We want to find the thickness of a film with (11-20) faces at which ScAlN2 (P3m1) has an electron affinity of 1.83 eV, within 0.01 eV. To find it, we use calculations with HSE06, carried out in VASP. Before these calculations, the structures had been relaxed with another method, PBEsol. Calculations are available only at the following settings: 5, 6.7, 8.3 and 10 Å.

The first run, at 8.3 Å, gives 1.81 eV.

This lies below the target. To learn which way the value moves, we add a run at 6.7 Å, and it gives 1.83 eV.

The result lies within the tolerance, so no further runs are needed.